Among 14 crystals that contain yttrium, we look for one whose maximum zone-centre phonon frequency without LO shift is 542.7 cm⁻¹, to within 20.0 cm⁻¹. Each candidate is calculated in turn with MACE-MPA-0, using MACE.

For each candidate, the volume per atom is already known from previous calculations, and the table below gathers them.

```
candidate          volume per atom (Å³)
LaYMgO4 (Aem2)                    13.42
Cs2Y2S3O (Pm)                     27.30
YSc2Al2As5 (R3m)                  20.56
La2YAlO6 (Fm-3m)                  13.20
Y2AlRuO6 (P4/mmm)                 11.33
Y2MgSnO6 (P4/mmm)                 12.52
YN (rock salt)                    14.85
La3Y3TaNbS14 (P1)                 23.87
YNbO4 (P2_1/c)                    13.63
Y3Sc2AlN6 (P3m1)                  12.64
LaYSc2O6 (R32)                    13.14
YSc5N6 (C2/m)                     12.12
Y2Ga3N5 (R-3m)                    11.69
YSc4AlN6 (P4mm)                   11.78
```

The choice is guided by what earlier results show for crystals that contain yttrium: a larger volume per atom usually comes with a lower maximum zone-centre phonon frequency without LO shift.

1. First we calculate Cs2Y2S3O, which gives 367.3 cm⁻¹.
2. This is too low, so the next candidate should have a smaller volume per atom: La3Y3TaNbS14, with a volume per atom of 23.87 Å³. It gives 421.7 cm⁻¹.
3. A straight line through the last two results puts the target at a volume per atom of about 16.24 Å³. Of the remaining candidates, YN comes nearest, at 14.85 Å³, and it gives 198.0 cm⁻¹.
4. Against expectation, YN ends up further from the target. The volume per atom is a guide, not a law, and the search continues. To bring the value up, we move to a smaller volume per atom and take Y2Ga3N5, at 11.69 Å³. The calculation gives 548.7 cm⁻¹.

The result meets the target of 542.7 cm⁻¹ within the tolerance, and this crystal is the one sought.